Finding the pressure that gives YC2 (I4/mmm) a chosen lattice parameter c

For YC2 (I4/mmm), the lattice parameter c is to be brought to 6.0386 Å within 0.0050 Å by choosing the pressure. Runs use PBEsol in the unnamed plane-wave code. No setting other than 0, 3, 6 and 12 GPa can be run.

The search begins at 0 GPa, which gives 6.1500 Å. The value so far is too high. Since pressure usually shortens the lattice parameters, the next setting is 3 GPa, on the side this points to. It gives 6.1195 Å.

The last two runs, joined by a straight line, point to about 11.0 GPa. The run is made at 12 GPa, the nearest setting, and gives 6.0406 Å. This lies close enough to the target of 6.0386 Å, and the search stops after three runs.